We screen 11 crystals of space group P3m1 that contain tellurium for a formation energy of -0.314 eV/atom, with a tolerance of 0.010 eV/atom. Each calculation uses LDA in GPAW 26.7.0 and treats a single candidate. Earlier calculations give the volume per atom of each candidate, as listed below.

| candidate | volume per atom (Å³) |
|---|---|
| Zn3Te2Se | 24.941 |
| Cd3TeS2 | 26.468 |
| Al3GaTe2Se2 | 26.524 |
| CdHgTeS | 28.452 |
| Al3Ga5Te8 | 28.993 |
| Ga2TeSe | 25.958 |
| Mg2TeSe | 28.604 |
| W2TeSe2S | 19.773 |
| Al4TeSeS2 | 23.615 |
| Zn2TeSe | 24.081 |
| GaAuTe2 | 29.264 |

The choice of candidates follows a trend in earlier results for crystals of space group P3m1 that contain tellurium. There, a larger volume per atom mostly comes with a higher formation energy. We start with W2TeSe2S, which gives -0.563 eV/atom. The result undershoots. A larger volume per atom should help, so we take Zn2TeSe (24.081 Å³). It returns -0.502 eV/atom. This falls short of the target. The next candidate has a larger volume per atom. We choose Cd3TeS2, with 26.468 Å³, which yields -0.538 eV/atom. Against the rule of thumb, Cd3TeS2 increases the distance to the target. The volume per atom is thus not all that counts. Since the value is below the target, we try GaAuTe2, with a larger volume per atom of 29.264 Å³. This gives -0.113 eV/atom. A straight line through the last two results puts the target at a volume per atom of about 27.942 Å³. Among the remaining candidates, CdHgTeS comes nearest, at 28.452 Å³. It gives -0.308 eV/atom. This lies within the tolerance, so this crystal is the one looked for.